We search for the pressure that sets the volume per atom of LaSc2SbO6 (R32) to 12.21 Å³ within 0.06 Å³. Each run uses PET-MAD-S 1.6 in UPET. Calculations are available only at 0, 4, 8, 12 and 16 GPa.

The initial setting is 0 GPa. It yields 13.06 Å³. The result to date is too high. The next step follows from the fact that pressure lowers the volume per atom. Setting 4 GPa gives 12.73 Å³. The last two runs define a straight line. This line meets the target at about 10.3 GPa. We use 12 GPa, the nearest available setting, and obtain 12.17 Å³. It matches 12.21 Å³ within the tolerance. The search ends after three runs.